Which of 12 crystals that contain selenium has an elastic constant C11 of 62 GPa, within 2 GPa? We calculate the elastic constant C11 for one candidate at a time, with PET-OMat-S+D3(BJ) in UPET 0.3.1.

Earlier calculations give the formation energy of each candidate. The table lists them.

```
candidate         formation energy (eV/atom)
Hg3TeSeS (P3m1)                      −0.1200
Bi2Se3 (R-3m)                        −0.3943
Sn4Se3S5 (P3m1)                      −0.4720
Al2TeSe (P3m1)                       −0.4348
In2TeSe (P3m1)                       −0.3704
Hf2SeS3 (P3m1)                       −1.6135
Ga3InSe4 (P3m1)                      −0.5227
Cd3HgSe3S (R3m)                      −0.4724
Bi3Te2Se (P3m1)                      −0.2211
Hg2SeS (P3m1)                        −0.1666
Zn3TeSe2 (I-4m2)                     −0.5505
Ga2TeSe (P3m1)                       −0.4082
```

The choice follows a trend from earlier results for crystals that contain selenium: a higher formation energy mostly comes with a lower elastic constant C11. The first candidate is Hf2SeS3. Its elastic constant C11 comes out as 135 GPa. Above the target. Next comes Bi2Se3, with a higher formation energy of −0.3943 eV/atom. It gives 77 GPa. This is too high. So we pick a crystal with a higher formation energy: Hg2SeS, with −0.1666 eV/atom. It gives 72 GPa. Too high. Hg3TeSeS has a higher formation energy, −0.1200 eV/atom. Its result is 61 GPa. So this crystal is the one we want. The search ends.